Which of 13 crystals that contain indium has an elastic constant C33 of 383.47 GPa, within 10.00 GPa, is determined by calculating the elastic constant C33 for one candidate at a time with r2SCAN in the unnamed code.

The formation energy of each candidate is known from earlier calculations and is listed below.

<table>
<tr><th>candidate</th><th>structure</th><th>formation energy (eV/atom)</th></tr>
<tr><td>GaInSb2</td><td>P-4m2</td><td>−0.22</td></tr>
<tr><td>MgGaInSe4</td><td>R3m</td><td>−0.83</td></tr>
<tr><td>AlIn2AsP2</td><td>P3m1</td><td>−0.46</td></tr>
<tr><td>GaInHgTe4</td><td>I-4</td><td>−0.39</td></tr>
<tr><td>GaInS3</td><td>R32</td><td>−0.69</td></tr>
<tr><td>ScInO3</td><td>R32</td><td>−2.81</td></tr>
<tr><td>GaInO3</td><td>R-3</td><td>−1.93</td></tr>
<tr><td>AlIn3P3N</td><td>P3m1</td><td>−0.27</td></tr>
<tr><td>GaInO3</td><td>P6_3/mmc</td><td>−1.97</td></tr>
<tr><td>GaInAs2</td><td>P-4m2</td><td>−0.40</td></tr>
<tr><td>In2CdSe4</td><td>I-4</td><td>−0.74</td></tr>
<tr><td>Y3Sc2InSb6</td><td>P3m1</td><td>−1.03</td></tr>
<tr><td>Al3InO6</td><td>R3</td><td>−2.88</td></tr>
</table>

Earlier results for crystals that contain indium show that those with a higher formation energy mostly have a lower elastic constant C33. For crystals that contain indium, this is used to guide the choice.

1. Calculation of the first candidate, GaInS3, yields 141.41 GPa.
2. With the result too low, ScInO3 is calculated next, as its formation energy of −2.81 eV/atom is lower. The value obtained is 248.97 GPa.
3. As the last value lies below the target, Al3InO6, with a lower formation energy of −2.88 eV/atom, follows. It yields 382.29 GPa.

The target of 383.47 GPa is met, so this is the crystal that was looked for.